We look for the shear strain between [100] and [001] at which the band gap of Si9Ge (Imm2) reaches 0.19 eV, within 0.02 eV, and answer this with LDA calculations in SIESTA 5.4.2. All structures have already been relaxed with PBEsol, and we use them as they are. At present the workflow accepts just the settings 0, +2.25, +4.5 and +6.75 %.

At 0 %, the first calculation yields 0.44 eV.

At the outermost setting the first run gives a value that is too high. The remaining candidates all lie on one side, and the next run, with +4.5 %, gives 0.18 eV.

This is within the tolerance, so the search ends.